Screening crystals of space group P-4m2 for a specified Debye temperature

It was to be found which of 9 crystals of space group P-4m2 reaches a Debye temperature of 275.6 K, within 20.0 K. For this, the candidates were calculated one at a time with GFN1-xTB, using tblite 0.8.0. Listed below is the mean nearest-neighbour distance of each candidate, taken from earlier calculations.

```
candidate  mean nearest-neighbour distance (Å)
SiGe2Sn                                 2.4969
B2PN                                    1.7476
Be4Te3Se                                2.3534
Al4As3P                                 2.4008
Ge3C                                    2.2296
HfTi3S8                                 2.4720
AlGaIn2P4                               2.4466
Ga3AlAs4                                2.4685
AlB3P4                                  2.0665
```

For crystals of space group P-4m2, a larger mean nearest-neighbour distance has been found in earlier results to go mostly with a lower Debye temperature. The choice was guided by this.

1. The first calculation was done for AlB3P4 and gave a Debye temperature of 753.8 K.
2. Too high a result was obtained, and the next candidate, AlGaIn2P4, was picked for its larger mean nearest-neighbour distance of 2.4466 Å. Its result is 322.2 K.
3. A straight line through the last two results puts the target at a mean nearest-neighbour distance of about 2.4876 Å. Of the candidates left, SiGe2Sn comes nearest (2.4969 Å), and it gave 271.3 K.

This lies within the tolerance, and the search was stopped after three runs, with this crystal as the result.